For NaCoO2 (R-3m), the density depends on the pressure. We look for the setting that gives 5.231 g/cm³, within 0.030 g/cm³, using SCAN in GPAW. The choice is restricted. Runs are possible at 0, 5, 10, 15 and 20 GPa, and not at values in between.

The search begins at 0 GPa, and this run gives 5.074 g/cm³.

Here the result is too low. Since pressure raises the density, we can tell where to look rather than guess. The next run uses 5 GPa, and it yields 5.231 g/cm³.

The result lies within the tolerance, so no further runs are needed.